We search 12 crystals that contain lanthanum for a longitudinal speed of sound of 4.674 km/s within 0.200 km/s, running r2SCAN in VASP for one candidate after another. Previous calculations provide the mean nearest-neighbour distance of every candidate, as listed below.

```
candidate	structure	mean nearest-neighbour distance (Å)
LaTe	CsCl type	3.42
LaAlPbO4	I4mm	2.10
LaGaO3	cubic perovskite	2.10
LaMg3	Fm-3m	3.24
ThLaAg4	P6/mmm	2.97
LaMg	CsCl type	3.45
LaScO3	cubic perovskite	2.20
LaIn3	Cu3Au type	3.37
LaPd3	Cu3Au type	2.97
LaTlS2	R-3m	3.00
La3Sn	Cu3Au type	3.57
NaLaBiI	P4/mmm	3.28
```

Among crystals that contain lanthanum, a larger mean nearest-neighbour distance has mostly gone with a lower longitudinal speed of sound in earlier results. The search uses this to pick candidates.

The search begins with LaScO3, whose longitudinal speed of sound is 7.221 km/s. The result is above the target. We move to a larger mean nearest-neighbour distance and try LaMg3 (3.24 Å), which gives 4.798 km/s. It is the crystal that was looked for, found after two runs.